**Searching crystals that contain phosphorus for a wanted band gap**

We have 8 crystals that contain phosphorus. We want one with a band gap of 0.901 eV, give or take 0.030 eV. Each candidate is calculated separately with r2SCAN+SOC in VASP. Before these calculations, the crystal structures had been relaxed. The method for that was PBE. We do know the mean atomic mass of every candidate. The table lists it:

```
candidate	mean atomic mass (u)
BP (wurtzite)	21
AlP (wurtzite)	29
Cs2ZrAsP (Immm)	93
NaPSeS (R3m)	41
Al2SbP (P-4m2)	52
InP (wurtzite)	73
GaP (wurtzite)	50
InP (zinc blende)	73
```

For crystals that contain phosphorus, a higher mean atomic mass mostly goes with a smaller band gap. That is what earlier results show. So it guides which candidate we pick.

Take AlP first. It gives 2.294 eV.

Above target. We go to InP (wurtzite), with its higher mean atomic mass of 73 u, and get 0.911 eV.

That result falls inside the tolerance. The search ends here with this crystal, after two runs.